### Finding the pressure that gives TiAl (P4/mmm) the wanted density

Using LDA in the unnamed code, I vary the pressure until the density of TiAl (P4/mmm) is 4.79 g/cm³ to within 0.04 g/cm³. The settings open to me are -2, -1, 0, 0.9, 2.1, 4.5, 9, 15, 22.5 and 30 GPa, and nothing else.

At 0 GPa the result is 4.06 g/cm³. So far the result is too low. I know that pressure raises the density, so the next setting to try was 0.9 GPa. It gave 4.09 g/cm³. By a straight line through the last two results, the target lies at about 21.90 GPa. I ran the nearest setting, 22.5 GPa, and got 4.66 g/cm³. A straight line through the last two runs reaches the target at about 27.43 GPa. The nearest setting available is 30 GPa, which gives 4.82 g/cm³. That matches 4.79 g/cm³ within tolerance. Done.

The table below collects the runs from this entry in the order I ran them.

```
pressure (GPa)	density (g/cm³)
0	4.06
0.9	4.09
22.5	4.66
30	4.82
```